# Share of Al replaced by Sc as a control on the band gap of AlN (wurtzite)

For AlN (wurtzite), we search for the share of Al replaced by Sc that yields a band gap of 3.837 eV within 0.200 eV, running LDA calculations in CP2K 2026.2. We restrict the runs to 0, 16.7, 83.3 and 100 %, and no intermediate settings are computed.

The search starts at 100 %, where the result is 0.248 eV. With the first run at the edge of the range and its value too low, every remaining candidate lies on one side. The search turns to 83.3 % and obtains 0.508 eV. The direction is right, but the step falls short. At 0 %, further along, we obtain 4.583 eV. A linear estimate places the target at about 15 %. Taking the nearest available setting, 16.7 %, we obtain 3.840 eV. This meets the target of 3.837 eV within the tolerance, so no further runs are needed.